Let's search 14 tin-doped crystals for one whose substitution energy comes to 0.432 eV, within 0.050 eV, calculating one candidate at a time with MACE-MPA-0 in MACE.

The table below lists the distance to the site's neighbours of each candidate, known from earlier calculations.

```
candidate,crystal structure,defect,mean distance to neighbours (Å)
Ga2SbAs,Pmm2,"Sn-doped, cell of 24 atoms",2.6408
GaInP2,R3m,"Sn-doped, cell of 32 atoms",2.5668
ScAlInN3,P3m1,"Sn-doped, cell of 24 atoms",2.2626
La2GaIn,P4/mmm,"Sn-doped, cell of 32 atoms",3.3369
K2BiSbO6,R3,"Sn-doped, cell of 40 atoms",2.1165
AlP,wurtzite,"Sn-doped, cell of 36 atoms",2.5278
Al5InN6,P31m,"Sn-doped, cell of 36 atoms",2.0953
Th2SbN2,I4/mmm,"Sn-doped, −2% biaxial strain in the (001) plane, cell of 25 atoms",3.8335
AlGaGeO5,Pc,"Sn-doped, cell of 32 atoms",2.1006
La2ScInO6,P2_1/c,"Sn-doped, cell of 40 atoms",2.1066
In2SbAs,R3m,"Sn-doped, cell of 28 atoms",2.7920
GaBO3,R-3c,"Sn-doped, cell of 40 atoms",2.0969
In2AsN,R3m,"Sn-doped, cell of 28 atoms",2.2716
InTe,rock salt,"Sn-doped, cell of 32 atoms",3.1811
```

Here is what guides the choice: among tin-doped crystals, a larger distance to the site's neighbours mostly goes with a lower substitution energy, going by earlier results.

Our first calculation is for Sn-doped GaBO3, which comes to 0.988 eV.

The result exceeds the target, and the search turns to a larger distance to the site's neighbours. The choice is Sn-doped AlP, at 2.5278 Å, which yields 1.345 eV.

Here the rule of thumb fails, since Sn-doped AlP ends up further from the target, so something besides the distance to the site's neighbours plays a part. Since the value exceeds the target, the search moves to a larger distance to the site's neighbours. Sn-doped InTe, at 3.1811 Å, gives 0.055 eV.

A linear estimate from the last two results suggests a distance to the site's neighbours of roughly 2.9902 Å. The nearest remaining candidate is Sn-doped In2SbAs, with 2.7920 Å, and it gives 0.406 eV.

So the search is over, since this crystal is the one being looked for.